# Finding the share of S replaced by Se at which SnS (Cmc2_1) attains a chosen band gap

Using r2SCAN+rVV10 in VASP 6.6.1, I searched for the share of S replaced by Se at which the calculated band gap of SnS (Cmc2_1) equals 0.76 eV to within 0.02 eV. Calculations can be carried out only at the following settings: 0, 25, 62.5, 87.5 and 100 %.

I began at 62.5 % and obtained 0.86 eV. With the result above the target and no direction yet known, I tried 100 % next, which gave 0.72 eV. The last two runs, joined by a straight line, point to about 89 %. At 87.5 %, the closest available setting, I obtained 0.76 eV. This is close enough to 0.76 eV to fall within the tolerance, so no further runs were needed.

The runs discussed so far are summarised below, in the order in which I made them.

| share replaced (%) | band gap (eV) |
|---|---|
| 62.5 | 0.86 |
| 100 | 0.72 |
| 87.5 | 0.76 |